In this part we want to find the pressure at which the band gap of Ba4NbInO8 (C2/m) reaches 2.244 eV, within 0.010 eV. To answer this we ran calculations with WC in GPAW 26.7.0. For the crystal structures we relied on a previous relaxation done with r2SCAN. The calculations could be done at 0, 3, 6 and 12 GPa only.

The first run, at 0 GPa, gives 2.530 eV. The value from the first run, at the extreme setting, was too high. With only one direction left to go, we moved on to 3 GPa. This run gave 2.449 eV. Following a straight line through the two latest points, the target should be at roughly 10.6 GPa. At 12 GPa, the closest setting available, we get 2.245 eV. That is within the tolerance, so the search stops here.

For reference, the following table collects every run described above in the order they were done.

```json
[
  {"pressure (GPa)": 0, "band gap (eV)": 2.530},
  {"pressure (GPa)": 3, "band gap (eV)": 2.449},
  {"pressure (GPa)": 12, "band gap (eV)": 2.245}
]
```